This entry records a search over biaxial strain in the (001) plane for KNbO3 (cubic perovskite). The target is a volume per atom of 13.07 Å³, within 0.03 Å³, and each run is a PBEsol calculation in ABINIT. The available runs cover 0, +0.75, +1.5 and +2.25 % and nothing in between.

The run at +2.25 % comes out at 13.13 Å³. At this point the value was too high, and it is known that stretching a crystal usually gives it more volume. Following that, I tried +0.75 %, which gave 12.81 Å³. The target lies between the results at +0.75 % and +2.25 %, so I run +1.5 %, between them. It gives 12.97 Å³. This search has no successful setting. Between the neighbouring settings +1.5 % and +2.25 % the result passes the target of 13.07 Å³, but neither run lands within the tolerance. I record +2.25 %, at 13.13 Å³, as the closest. A straight line between the two results crosses the target at about +1.97 %.